Which of 13 crystals that contain hafnium has a band gap of 1.61 eV, within 0.10 eV? We calculated the band gap with LAK in VASP, one candidate at a time. The structures entering these calculations had been optimized with PBE+D3(BJ).

The known values of the mean atomic mass for the candidates are given in the following table.

```json
[
  {"candidate": "HfSe2 (P2_1/c)", "mean atomic mass (u)": 112.1},
  {"candidate": "ZrHfV2Te8 (P2/m)", "mean atomic mass (u)": 116.0},
  {"candidate": "HfPtSe2S2 (P-3m1)", "mean atomic mass (u)": 99.3},
  {"candidate": "ZrHf3Se5S3 (P3m1)", "mean atomic mass (u)": 93.1},
  {"candidate": "ZrHf2S6 (R-3)", "mean atomic mass (u)": 71.2},
  {"candidate": "HfTaSe4 (P-6m2)", "mean atomic mass (u)": 112.6},
  {"candidate": "HfPtSe4 (P2/m)", "mean atomic mass (u)": 114.9},
  {"candidate": "Hf2Se3S (P-3m1)", "mean atomic mass (u)": 104.3},
  {"candidate": "ZrHfBr8 (P2)", "mean atomic mass (u)": 90.9},
  {"candidate": "ZrHfTaVTe8 (P2/m)", "mean atomic mass (u)": 126.9},
  {"candidate": "ZrHfCl8 (P2)", "mean atomic mass (u)": 55.3},
  {"candidate": "ZrHf2SeS5 (P3m1)", "mean atomic mass (u)": 76.4},
  {"candidate": "HfTaSe4 (P2/m)", "mean atomic mass (u)": 112.6}
]
```

Earlier results establish a tendency within crystals that contain hafnium: those with a higher mean atomic mass mostly have a smaller band gap. The candidates were chosen with this in mind. The first candidate, ZrHf2SeS5, gives a band gap of 0.83 eV. Since the result is too low, ZrHfCl8, whose mean atomic mass is lower at 55.3 u, was calculated next, giving 4.11 eV. Fitting a straight line to the last two points, the target corresponds to a mean atomic mass near 71.4 u. ZrHf2S6, at 71.2 u, is the nearest candidate left and yields 1.29 eV. The search concluded without a match. On the basis of the results obtained and the rule that guided the selection, the desired crystal should have a mean atomic mass between 55.3 u and 71.2 u, but none of the untried candidates falls within this interval. The closest result was that of ZrHf2S6, at 1.29 eV.